A worked search: matching a target maximum zone-centre phonon frequency without LO shift among crystals that contain niobium

Which of 12 crystals that contain niobium has a maximum zone-centre phonon frequency without LO shift of 254 cm⁻¹, within 20 cm⁻¹? We calculate the maximum zone-centre phonon frequency without LO shift with SevenNet-l3i5 in SevenNet 0.13.0, one candidate at a time. Here is the mean nearest-neighbour distance for each candidate, as found in earlier calculations.

```
candidate          mean nearest-neighbour distance (Å)
NbSi2 (I4/mmm)                                  2.6637
Nb4TlO5F (P4/mmm)                               2.2083
Ta2Nb3N5 (P-6m2)                                2.2398
Li2NbSbO6 (P4/m)                                2.0689
NbVO4 (P-4m2)                                   2.0190
TiNb3Ru4 (Cmmm)                                 2.6796
Ta2NbC3 (P3)                                    2.1628
Hf3NbO8 (Pmm2)                                  2.0514
HfTi2NbSi8 (Amm2)                               2.5286
Hf5Nb3C8 (P4mm)                                 2.2662
TiNbAlC (P-6m2)                                 2.3259
CaNb2PbO6 (P4mm)                                2.1803
```

A useful pattern from earlier results: among crystals that contain niobium, a larger mean nearest-neighbour distance mostly comes with a lower maximum zone-centre phonon frequency without LO shift. We will use this as a guide.

Starting with Ta2NbC3, we get a maximum zone-centre phonon frequency without LO shift of 744 cm⁻¹. To bring the value down toward the target, we try TiNb3Ru4, with a larger mean nearest-neighbour distance of 2.6796 Å. The result is 208 cm⁻¹. If the mean nearest-neighbour distance and the result were linked by a straight line, the target would sit at about 2.6352 Å. We choose NbSi2, whose mean nearest-neighbour distance of 2.6637 Å is closest, and get 394 cm⁻¹. The search is now finished, and it has not found the crystal we were after. From the rule behind the search and the values computed so far, the mean nearest-neighbour distance should fall between 2.6637 Å and 2.6796 Å. Checking the remaining candidates shows that none of them is in this range. The nearest result came from TiNb3Ru4, at 208 cm⁻¹.